### Strain along [111] under uniaxial stress as a control parameter for the density of TiN (rock salt)

The aim here is to find the strain along [111] under uniaxial stress at which the density of TiN (rock salt) equals 5.253 g/cm³ to within 0.005 g/cm³. The calculations use RPBE as implemented in VASP 6.6.1. Calculations are available only at -2, -1, 0, +1 and +2 %.

The first run, at 0 %, gives 5.242 g/cm³. So far the value is too low. It is known that stretching a crystal usually lowers its density. The next run accordingly used −1 % and obtained 5.269 g/cm³. No available setting meets the tolerance. The results for −1 % and 0 %, which are neighbours, bracket the target of 5.253 g/cm³ without reaching it. Of the two, 0 % comes closest at 5.242 g/cm³. Linear interpolation places the target at about −0.4 %.